This search covers 11 crystals that contain oxygen. The target is an effective electron mass of 0.592 mₑ, within 0.020 mₑ, calculated with LDA in CP2K for one candidate at a time.

For each candidate, previous calculations provide the band gap, as shown below.

| candidate | band gap (eV) |
|---|---|
| SnC3O8 (C2) | 3.148 |
| TiSnPb2O6 (Pmm2) | 2.145 |
| AlSbO3 (P4mm) | 0.971 |
| Ti2InAgO6 (I-42m) | 0.955 |
| AlGaO3 (C2/m) | 3.462 |
| ZrTi3O8 (P-4m2) | 2.000 |
| MgZn2CdO4 (C2) | 0.797 |
| Ge3SO6 (Cmcm) | 2.590 |
| ZrGe3O8 (C2/m) | 2.128 |
| TiO2 (P6_422) | 3.400 |
| AlInO3 (R3m) | 0.534 |

Among crystals that contain oxygen, a larger band gap has in earlier results mostly gone with a larger effective electron mass. The search makes use of this. First, AlInO3 is calculated, giving 0.176 mₑ. The value lies below the target. The next candidate has a larger band gap: ZrGe3O8, at 2.128 eV, which gives 0.328 mₑ. The result falls short of the target, so the search turns to a larger band gap. With TiO2, whose band gap is 3.400 eV, the value is 1.112 mₑ. A linear estimate places the target at a band gap of about 2.556 eV. Among the remaining candidates, Ge3SO6 is nearest with 2.590 eV, and its result is 0.589 mₑ. With the target at 0.592 mₑ, this result is close enough, and the search concludes with this crystal.